Out of 13 films with (10-10) faces, we want the one with a surface energy of 0.831 J/m² within 0.020 J/m². The surface energy comes from Stillinger-Weber calculations in LAMMPS, done candidate by candidate.

For each candidate, the mean nearest-neighbour distance is known from earlier calculations and is given in the following table.

| candidate | crystal structure | film | mean nearest-neighbour distance (Å) |
|---|---|---|---|
| HgS(10-10) | wurtzite | 14.4 Å | 2.536 |
| HgSe(10-10) | wurtzite | 15.1 Å | 2.634 |
| ZnSe(10-10) | P6_3mc | 10.3 Å | 2.454 |
| Zn3Se2S(10-10) | P6_3mc | 10.3 Å | 2.403 |
| Zn2CdHg3Se3S3(10-10) | P31m | 6.2 Å | 2.455 |
| Cd6TeSe2S3(10-10) | P31m | 13.0 Å | 2.563 |
| ZnTe(10-10) | wurtzite | 15.1 Å | 2.642 |
| Zn3Cd3TeSe3S2(10-10) | P31m | 12.6 Å | 2.464 |
| CdS(10-10) | wurtzite | 18.2 Å | 2.526 |
| CdTe(10-10) | wurtzite | 16.2 Å | 2.817 |
| Zn2SeS(10-10) | P6_3mc | 10.3 Å | 2.381 |
| CdSe(10-10) | wurtzite | 15.2 Å | 2.619 |
| ZnS(10-10) | wurtzite | 16.7 Å | 2.340 |

A useful guide for films with (10-10) faces: in earlier results, a larger mean nearest-neighbour distance mostly came with a lower surface energy. We choose candidates with this in mind. Our first calculation is for HgSe(10-10): 0.461 J/m². Since we fell short, we look for a smaller mean nearest-neighbour distance. ZnS(10-10), at 2.340 Å, gives 1.034 J/m². From the two latest results, a straight line gives a mean nearest-neighbour distance of roughly 2.444 Å. Among those left, ZnSe(10-10) is nearest with 2.454 Å, and its result is 0.823 J/m². This is within the tolerance, so the search ends with this crystal after three runs.